### Setting the density of states near the Fermi level of In2Au (antifluorite) by adjusting the share of In replaced by Pd

I want the share of In replaced by Pd at which In2Au (antifluorite) has a density of states near the Fermi level of 0.425 states/eV per atom, to within 0.010 states/eV per atom. To find it, I run rSCAN calculations in VASP. Runs are only possible at 0, 12.5, 50, 87.5 and 100 %.

At 100 % I obtain 1.728 states/eV per atom. Starting from the extreme setting gave a value that is too high, so I move inward to 87.5 %. The result is 1.095 states/eV per atom. Still not far enough. I move on to 50 % and obtain 0.430 states/eV per atom. This is within the tolerance, so the search ends here after three runs.